For GaCuTeS (R3m), the strain along [0001] under uniaxial stress is sought at which the volume per atom equals 22.550 Å³ within 0.030 Å³. All runs use PBEsol in VASP. Runs exist for -2, -1, 0, +1 and +2 % only.

At 0 %, the starting point, the result is 22.267 Å³.

At this point the value is too low. From physics, stretching a crystal usually gives it more volume, so +1 % comes next, with a result of 22.401 Å³.

A straight line through the last two runs reaches the target at about +2.1 %. The nearest available setting is +2 %, which gives 22.541 Å³.

Here the result is close enough to 22.550 Å³ to fall within the tolerance, which ends the search.

The table below gives every run in the sequence in which it was performed.

```
strain (%)	volume per atom (Å³)
0	22.267
1	22.401
2	22.541
```